Which of these 9 crystals of space group Pm has a refractive index of 2.97, within 0.02? We find out by calculating one candidate after another with r2SCAN in the unnamed code.

From earlier calculations, the band gap of each candidate is already known:

| candidate | band gap (eV) |
|---|---|
| SiC3N4 | 1.773 |
| Al2GaB5N8 | 4.715 |
| MgZnCd2Te4 | 1.585 |
| Li2YSbTeSe3 | 1.257 |
| Sc3Al5N8 | 3.799 |
| ZrTi3O8 | 3.375 |
| Al5In3N8 | 2.058 |
| Ge2SnN4 | 1.531 |
| YScAlGaN4 | 2.234 |

Among crystals of space group Pm, a larger band gap has mostly gone with a lower refractive index in earlier results, so the search uses that.

Starting with Ge2SnN4, we get a refractive index of 2.31. The value falls short. A smaller band gap should help, so Li2YSbTeSe3, at 1.257 eV. It gives 2.97. That matches the target of 2.97, so this crystal is the one, found after two runs.